At what biaxial strain in the (001) plane does AlGa2Sb3 (I-4m2) reach a volume per atom of 28.60 Å³, within 0.05 Å³? I worked it out with PBEsol calculations in SIESTA 5.4.2. I can only run the calculations at -3, -2, -1 and 0 %, so the answer has to come from one of those settings.

I started at -3 % and got 28.29 Å³. The current value is too low. I went to -1 % because stretching a crystal usually gives it more volume, and that run returned 28.95 Å³. Linearly, the last two runs point to about -2.1 %. I used -2 %, the nearest available setting, which comes out at 28.63 Å³. This is close enough to 28.60 Å³, so no further runs were needed.